**Finding a crystal with a given effective hole mass among crystals that contain gallium**

Here is the question. Which of these 10 crystals that contain gallium has an effective hole mass of 0.39 mₑ, within 0.03 mₑ? We calculate the effective hole mass one candidate at a time, with HSE06 in the unnamed plane-wave code.

Here is the minimum direct gap of each candidate. We know these from earlier calculations.

| candidate | minimum direct gap (eV) |
|---|---|
| LuGaO3 (R-3c) | 5.60 |
| Na2GaInS4 (I-4) | 3.40 |
| AlGa3Sb3P (Pmm2) | 0.85 |
| K2GaInS4 (I-4) | 3.32 |
| GaCuO2 (R-3m) | 3.80 |
| ZnGa2CdCu2S6 (P1) | 1.64 |
| Al4GaN5 (R-3m) | 5.74 |
| AlGaCu2Te2Se2 (C2) | 1.54 |
| AlGaCu2SeS3 (P1) | 2.38 |
| GaCu2BSe4 (I-4) | 2.12 |

Earlier results give us a hint for crystals that contain gallium. Those with a larger minimum direct gap mostly have a larger effective hole mass as well. We let this guide the choice.

We calculate Al4GaN5 first and get 0.95 mₑ. That is too high. So we want a crystal whose minimum direct gap is smaller. We take Na2GaInS4, with a minimum direct gap of 3.40 eV. It gives 0.71 mₑ. The value is above the target. Next comes a crystal with a smaller minimum direct gap: AlGaCu2SeS3, at 2.38 eV. Its result is 0.55 mₑ. A linear estimate from the last two points says the minimum direct gap should be about 1.36 eV. The closest remaining candidate is AlGaCu2Te2Se2, with 1.54 eV. Its result is 0.30 mₑ. The last two results define a straight line. That line reaches the target near a minimum direct gap of 1.84 eV. So we take ZnGa2CdCu2S6, at 1.64 eV, and get 0.51 mₑ. Look at the window first. By our rule and the results, the minimum direct gap we want sits between 1.54 eV and 1.64 eV. Now look at what is left to try. Nothing untried lands between those two values. The nearest result came from AlGaCu2Te2Se2, with 0.30 mₑ.